At what biaxial strain in the (001) plane is the mean nearest-neighbour distance of LaYO3 (Cm) equal to 2.286 Å, within 0.001 Å? We answer with PET-OMat-S runs in UPET 0.3.1. We may compute the crystal at -1, 0, +1 and +2 % and at no other setting.

We begin at 0 % and obtain 2.292 Å.

With the value too high and given that stretching a crystal usually moves its atoms apart, the search moves to -1 %. Result: 2.286 Å.

This lies within the tolerance, so the search ends after two runs.